The task: find the strain along [001] under uniaxial stress at which the volume per atom of Pd4Pt2Si2Ge (Amm2) comes to 15.05 Å³, within 0.01 Å³. The runs use PBE in the unnamed code. We may pick from -1.6, -0.8, 0, +0.8 and +1.6 %. No other setting can be run.

At 0 %, the first run gives 15.03 Å³. We know that stretching a crystal usually gives it more volume. The current value is too low. This points to +1.6 % as the next setting. The result is 15.09 Å³.

Draw a straight line through the last two results. It hits the target at about +0.53 %. We run the nearest setting, +0.8 %, and get 15.06 Å³. This is within the tolerance. The search ends.